**Work function among films that contain zinc**

Among 9 films that contain zinc, a crystal with a work function within 0.04 eV of 4.47 eV is sought. Each candidate is calculated in turn with PBE, using VASP.

For each candidate, the mean nearest-neighbour distance from earlier calculations is given in the table.

\begin{tabular}{lrrr}
\hline
candidate & crystal structure & film & mean nearest-neighbour distance (Å) \\
\hline
Li2Zn3Cu(111) & – & 11 Å, Cu at the surface & 2.4954 \\
ZnBe3O4(010) & – & 10 Å, O at the surface & 1.6280 \\
ZnAu(11-20) & NiAs type & 8.1 Å & 2.6167 \\
ZnPtSn2(10-10) & P-3m1 & 15.2 Å & 2.6764 \\
Zn2TeO(110) & – & 9 Å, O at the surface & 2.1841 \\
ZnNi(110) & – & 8 Å, Zn at the surface & 2.4889 \\
Mn3Zn3Te4Se2(10-10) & – & 11 Å, Se at the surface & 2.7821 \\
Mg3Zn2Cu3O8(100) & – & 8 Å, Cu at the surface & 2.0784 \\
ScZn2(001) & I4\_1/amd & 11.8 Å & 2.7300 \\
\hline
\end{tabular}

Since earlier results for films that contain zinc mostly pair a larger mean nearest-neighbour distance with a smaller work function, the candidates are chosen accordingly.

1. We start with ZnAu(11-20), which gives 4.29 eV.
2. This is too low, so a crystal with a smaller mean nearest-neighbour distance is next: Li2Zn3Cu(111), with a mean nearest-neighbour distance of 2.4954 Å. It gives 4.29 eV.
3. The value is too low, so we turn to ZnNi(110), whose mean nearest-neighbour distance is smaller at 2.4889 Å. Its result is 4.48 eV.

The crystal matches the target value 4.47 eV within the tolerance, which ends the search.